Screening crystals that contain carbon for a specified elastic constant C33

Of 9 crystals that contain carbon, which reaches an elastic constant C33 of 518.2 GPa, within 10.0 GPa? Calculations with MACE-MPA-0 in MACE 0.3.16 answer this, one candidate at a time. Values of the formation energy, taken from earlier calculations, are listed for all candidates.

| candidate | structure | formation energy (eV/atom) |
|---|---|---|
| Al2CS | P3m1 | -0.55 |
| AlGaMo4C2 | P-6m2 | -0.18 |
| In2CS | P3m1 | 0.29 |
| HfTi2CN2 | I4mm | -1.56 |
| TiAlMoC | P6_3mc | -0.52 |
| Ge2SnC3 | P3m1 | 0.62 |
| TiNb3C2N2 | P-6m2 | -0.91 |
| ZnSiCS | P3m1 | -0.11 |
| Ti2Mo2CN3 | P3m1 | -0.76 |

Among crystals that contain carbon, those with a higher formation energy have mostly had a lower elastic constant C33 in earlier results, and the search uses this. In2CS is calculated first and gives 75.6 GPa. The value lies below the target, so TiNb3C2N2 is chosen for its lower formation energy, -0.91 eV/atom. It yields 426.3 GPa. The result lies below the target, so HfTi2CN2 is tried next, as its formation energy is lower (-1.56 eV/atom). It gives 511.2 GPa. This is within the tolerance, and the search stops at this crystal after three runs.